Finding the biaxial strain in the (100) plane that gives Ba2VSbO6 (P4/mmm) a chosen density

At which biaxial strain in the (100) plane does the density of Ba2VSbO6 (P4/mmm) reach 6.508 g/cm³, to within 0.010 g/cm³? Calculations with CHGNet 0.3.0 in the chgnet package are used to find out. Only the settings -3, -2, -1 and 0 % are available for calculation.

We begin at 0 %, which gives 6.421 g/cm³. The current value is too low. It is known that stretching a crystal usually lowers its density, so the appropriate next step is -2 %, for which the value is 6.578 g/cm³. A linear estimate from the last two runs puts the target at roughly -1.1 %. We therefore run at -1 %, the closest available setting, and obtain 6.502 g/cm³. This is within the tolerance of the target, and the search is complete.